# Reaching a target volume per atom in W (bcc) by adjusting the isotropic strain

Using r2SCAN in the unnamed code, we look for the isotropic strain that brings the volume per atom of W (bcc) to 14.92 Å³, with a tolerance of 0.05 Å³. The available settings are limited to -2.19, -0.74, -0.7 and 0 %.

The first run, at 0 %, gives 15.93 Å³. Our current value is too high, and a stretched lattice has more volume per atom. The search therefore moves to -0.7 %, which gives 15.59 Å³. Drawing a straight line through the last two results, we expect the target near -2.079 %. We take the closest available setting, -2.19 %, and get 14.90 Å³. This is close enough to the target, and no further runs are needed.